The aim of this part of the work was to locate the biaxial strain in the (001) plane for which the density of AlGaIn3As3P2 (Cm) equals 4.70 g/cm³ within a tolerance of 0.01 g/cm³. The calculations were carried out with r2SCAN in VASP. Since runs are possible only at 0, +1, +2 and +3 %, the answer is restricted to these values.

The first calculation, at 0 %, gives 4.85 g/cm³. It is known that stretching a crystal usually lowers its density. As the current result was too high, this pointed to +2 % as the next setting, and the run there gave 4.75 g/cm³. A straight line through the last two results reaches the target at about +3.0 %. The nearest available setting is +3 %, which gives 4.70 g/cm³. With 4.70 g/cm³ at +3 %, the target is met, and the search was completed in three runs.

All calculations referred to in the preceding paragraphs are gathered in the table below, listed chronologically.

```
strain (%)  density (g/cm³)
0                      4.85
2                      4.75
3                      4.70
```